Finding the pressure that gives NbWMo2S8 (Cm) a wanted lattice parameter a

Question: at what pressure is the lattice parameter a of NbWMo2S8 (Cm) equal to 23.079 Å, within 0.040 Å? Method: GFN1-xTB calculations with tblite 0.8.0. Only the settings 0, 1.5, 3, 4.5 and 6 GPa are available for runs.

A first run at 0 GPa gives 23.387 Å.

The value is too high. Since pressure usually shortens the lattice parameters, the next setting to try is 1.5 GPa, which gives 23.094 Å.

This meets the target within the tolerance, and the search ends.